## Na5LiS6 (Amm2): adjusting biaxial strain in the (001) plane to reach a given mean nearest-neighbour distance

This entry determines, by r2SCAN calculations in the unnamed code, the biaxial strain in the (001) plane at which Na5LiS6 (Amm2) attains a mean nearest-neighbour distance of 2.4757 Å within 0.0005 Å. Calculations can be done at -2.25, -1.5, -0.75 and 0 % and at no other settings.

Beginning with 0 %, I get 2.4787 Å. I next try −1.5 %, because the current value is too high and stretching a crystal usually moves its atoms apart. The run gives 2.4759 Å. With this value inside the tolerance, the search is complete after two runs.